At which pressure does the minimum direct gap of Zn3SeS2 (P3m1) come to 2.448 eV, within 0.010 eV? This is determined with rSCAN in GPAW. Structures relaxed previously with PBEsol were used for these calculations. Calculations are available for 0, 1.5, 3 and 6 GPa only.

A first run at 1.5 GPa gives 2.235 eV.

The value is too low. Since one run does not show which way to go, a second run is made at 3 GPa, giving 2.312 eV.

A straight line through the last two runs reaches the target at about 5.6 GPa. The nearest available setting, 6 GPa, gives 2.452 eV.

This result lies within the tolerance, so no further runs are made.